Screening crystals of space group P2_1 by mean nearest-neighbour distance

Among 9 crystals of space group P2_1, we look for one with a mean nearest-neighbour distance of 2.324 Å, to within 0.030 Å. Each candidate is calculated in turn, with PET-OMAD-S in UPET 0.3.1. Each candidate's mean atomic mass is known in advance, and the table lists it.

| candidate | mean atomic mass (u) |
|---|---|
| Pt2AsN3 | 85 |
| FePdAs2Se2 | 78 |
| Zn2SiGeN4 | 36 |
| Ru2SiGe | 76 |
| Ca2YInTe5 | 102 |
| Co2SiGe | 55 |
| RuMoGe2 | 86 |
| Zn3MoN4 | 44 |
| Pd2SiGe | 78 |

For crystals of space group P2_1, earlier results suggest a simple rule: a higher mean atomic mass mostly means a larger mean nearest-neighbour distance. We follow it here.

We begin with RuMoGe2, which gives 2.468 Å.

Above the target, so we choose FePdAs2Se2, whose mean atomic mass of 78 u is lower, and obtain 2.355 Å.

A straight line through the last two results puts the target at a mean atomic mass of about 76 u. Of those left, Ru2SiGe comes nearest (76 u), and it gives 2.407 Å.

This goes against the rule of thumb: Ru2SiGe takes us further from the target. The mean atomic mass is only part of the story, so we keep looking. Since the result is above the target, we pick Co2SiGe, with a lower mean atomic mass of 55 u. Result: 2.322 Å.

So this is the crystal we wanted, and the search ends here.